Here is the search for a transverse speed of sound of 1.66 km/s, within 0.06 km/s, among 12 crystals that contain gallium. The transverse speed of sound was calculated for one candidate at a time, with SevenNet-l3i5 in SevenNet. From earlier calculations, the mean nearest-neighbour distance of each candidate is as follows:

| candidate | structure | mean nearest-neighbour distance (Å) |
|---|---|---|
| Al5GaSbAs5 | Pm | 2.5061 |
| Al3Ga3As2P4 | Cm | 2.3911 |
| GaIn5N6 | R3 | 2.0915 |
| Zn2GaAgS4 | Pmn2_1 | 2.3472 |
| Ga2In3As5 | C2 | 2.5527 |
| Ga2In2Sb3P | R3m | 2.6218 |
| GaCuSeS | Cc | 2.3395 |
| GaInBiP | Cm | 2.5509 |
| La3Al2GaO9 | P-3m1 | 2.0656 |
| GaInBi2 | P4_2/nmc | 3.0718 |
| GaAlSb2 | P4/mmm | 2.8731 |
| Y3GaCu4O8 | C2/m | 1.9283 |

Among crystals that contain gallium, a larger mean nearest-neighbour distance usually goes with a lower transverse speed of sound, at least in earlier results. That steered which candidates I picked.

First up was GaInBi2, at 0.62 km/s. That is too low, so the next candidate had a smaller mean nearest-neighbour distance: Ga2In2Sb3P, at 2.6218 Å. It gave 1.87 km/s. With the result too high, I turned to GaAlSb2, which has a larger mean nearest-neighbour distance (2.8731 Å), and obtained 1.86 km/s. No luck, I'm sorry to say. The search is done, and whilst the results and the guiding rule suggest a mean nearest-neighbour distance somewhere from 2.8731 Å to 3.0718 Å, there isn't an untried candidate within those bounds. Of everything tested, GaAlSb2 came nearest, at 1.86 km/s.